Finding the biaxial strain in the (0001) plane at which Zr2SN2 (P-3m1) reaches a wanted Debye temperature

Here I determine the biaxial strain in the (0001) plane at which Zr2SN2 (P-3m1) reaches a Debye temperature of 520.52 K, within 1.00 K, by calculation with PBEsol in Quantum ESPRESSO. Runs are only possible at -1.5, 0, +1.5 and +3 %.

Starting at +3 %, I get 510.04 K.

Starting from the extreme setting gave a value that is too low, so I move inward to +1.5 %. The result is 520.73 K.

This satisfies the tolerance, so no further run is needed.

I estimate by interpolation between the runs that exactly 520.52 K corresponds to about +1.53 %.